# Choosing the pressure for a desired volume per atom in Au2Bi (cubic Laves)

At which pressure does the volume per atom of Au2Bi (cubic Laves) come to 20.2 Å³, within 0.1 Å³? This is determined here with PBEsol calculations carried out in CP2K 2026.2. The calculations are possible at the settings 0, 2, 4 and 6 GPa and at no others.

Starting at 0 GPa, the calculation returns 21.2 Å³. Pressure lowers the volume per atom, as is known from physics. With the current value too high, this fixes the side on which the next setting lies, and 2 GPa was therefore run. Its result was 20.9 Å³. The last two runs define a straight line that crosses the target at about 6.7 GPa. Of the available settings, 6 GPa is closest, and it yields 20.3 Å³. With this result the target of 20.2 Å³ is met within the tolerance, and the search ends.